Target: a density of 8.0 g/cm³, within 0.4 g/cm³. Candidates: 10 crystals of two elements. Method: PBEsol+D3 in GPAW, one candidate per run. For each candidate, the known mean atomic mass is given below.

```
candidate             mean atomic mass (u)
IrSn2 (fluorite)                     143.2
Co3W (Cu3Au type)                     90.2
Ta2N (CdI2 type)                     125.3
Al2Cu (I4/mmm)                        39.2
Al2Pt (antifluorite)                  83.0
TaRu (CsCl type)                     141.0
NiO (rock salt)                       37.3
HfC (NiAs type)                       95.3
InP (wurtzite)                        72.9
TiSe (NiAs type)                      63.4
```

This trend holds for crystals of two elements in earlier results: a higher mean atomic mass mostly means a higher density. It guides the next choice. The search begins with InP, which gives 4.9 g/cm³. Below the target, the search moves to a higher mean atomic mass and takes HfC (95.3 u). This gives 13.1 g/cm³. By a straight line through the last two points, the target lies near a mean atomic mass of 81.4 u. We take Al2Pt, with 83.0 u, and obtain 8.3 g/cm³. Al2Pt gives 8.3 g/cm³ and so meets the target of 8.0 g/cm³ after three runs.